Pressure as a control parameter for the volume per atom of Ge2As2Te5 (P-3m1)

The target is a volume per atom of 25.6 Å³ for Ge2As2Te5 (P-3m1), within 0.2 Å³. The corresponding pressure is located by a sequence of rev-vdW-DF2 calculations in VASP 6.6.1. Calculations can be carried out only at 0, 1.5, 3 and 6 GPa.

The first run, at 0 GPa, gives 27.6 Å³. The current value is too high. It is known that pressure lowers the volume per atom. The search therefore moves to 3 GPa, which yields 26.1 Å³. The last step was in the correct direction but too small. A further step to 6 GPa yields 24.9 Å³. Between 3 GPa and 6 GPa, two neighbouring settings, the result passes through the target value of 25.6 Å³, yet neither setting gives a result within the tolerance. 3 GPa is the closer of the two, with 26.1 Å³. By linear interpolation, the target would be reached at about 4.2 GPa.

For reference, the runs described above are tabulated below in the sequence in which they were carried out.

```
pressure (GPa)  volume per atom (Å³)
0                               27.6
3                               26.1
6                               24.9
```